**The minimum direct gap of crystals of space group P-3m1: a screening for a target value**

Out of 9 crystals of space group P-3m1, one is sought whose minimum direct gap equals 0.235 eV within 0.040 eV. The minimum direct gap is computed candidate by candidate with LDA in GPAW. Before these calculations, all structures had been relaxed with rev-vdW-DF2. The candidates and their known mean atomic masses are listed below.

```
candidate	mean atomic mass (u)
CdBi4Te7	153.46
MoTeSe	100.84
SiSnC2	42.70
GeBi2Sb2Te7	135.61
Sc2GeSb2Se7	79.90
GeBi2Sb2S7	79.88
PtSnS4	73.67
GeSiC2	31.18
Ga2Ge2O5	40.52
```

Earlier results for crystals of space group P-3m1 show that the mean atomic mass and the minimum direct gap mostly move in opposite directions. This trend guides the choice of candidates.

The search starts with GeBi2Sb2S7, which gives 0.335 eV.

Since the result is too high, a candidate with a higher mean atomic mass is chosen. MoTeSe has a mean atomic mass of 100.84 u and gives 1.194 eV.

The result for MoTeSe moved away from the target, against the rule of thumb. The mean atomic mass is therefore not all that counts. The search goes on. Since the result is too high, a candidate with a higher mean atomic mass is chosen. CdBi4Te7 has a mean atomic mass of 153.46 u and gives 0.213 eV.

It meets the target of 0.235 eV within the tolerance. The search ends after three runs.